The task is to find, among 14 crystals that contain platinum, a crystal whose density of states near the Fermi level is 0.370 states/eV per atom, to within 0.030 states/eV per atom. Each candidate is calculated in turn with PBEsol in FLEUR MaX-R8.1. These calculations start from structures that had been relaxed with r2SCAN, not with the method used for the values themselves.

The table below gives the known mean atomic mass of each candidate.

```
candidate            mean atomic mass (u)
NbPt2Mo (Pmm2)                     144.75
Ni2PdPtSi4 (Pm)                     66.40
MnPtGe (P4_2/mmc)                  107.55
MnFe2CoPt2 (P4/mmm)                102.62
Al2CuPt3 (P4/mmm)                  117.12
TiPt6Si2 (P-6)                     141.61
CoNiPtSi6 (P3m1)                    53.47
PtS (zinc blende)                  113.57
VPt (Pmma)                         123.01
Ni2Pt2SiGe3 (Pm)                    94.19
HfPtSi2 (Pmc2_1)                   107.44
MnPtSn (P4_2/mmc)                  122.91
PdPt (P4/mmm)                      150.75
Pt4GePb (P-6m2)                    176.69
```

Earlier results for crystals that contain platinum show that those with a higher mean atomic mass mostly have a higher density of states near the Fermi level, and this guides the choice of candidates. We begin with PtS. Its density of states near the Fermi level comes out as 0.902 states/eV per atom. This is above the target. A lower mean atomic mass should help. Ni2PdPtSi4 has a mean atomic mass of 66.40 u, and its result is 0.265 states/eV per atom. That is too low, so the next candidate should have a higher mean atomic mass: Ni2Pt2SiGe3, at 94.19 u. It gives 0.361 states/eV per atom. That is close enough to 0.370 states/eV per atom, and the search ends with this crystal.